### Finding the pressure at which Cu2AgSn (F-43m) reaches a target Fermi velocity

At which pressure does the Fermi velocity of Cu2AgSn (F-43m) come to 12.493 ×10⁵ m/s, within 0.040 ×10⁵ m/s? This question is answered here with PBEsol calculations in SIESTA. Only the settings 0, 4, 8 and 16 GPa were available for the runs.

The first run, at 16 GPa, gives 13.413 ×10⁵ m/s. Run one used an end setting and came out too high. That leaves settings on one side only. Next is 4 GPa, which gives 12.776 ×10⁵ m/s.

From a linear estimate based on the last two runs, the target should be reached at about -1.3 GPa. Running at the nearest available setting, 0 GPa, gives 12.519 ×10⁵ m/s. Since this result lies within the tolerance, the search was complete after three runs.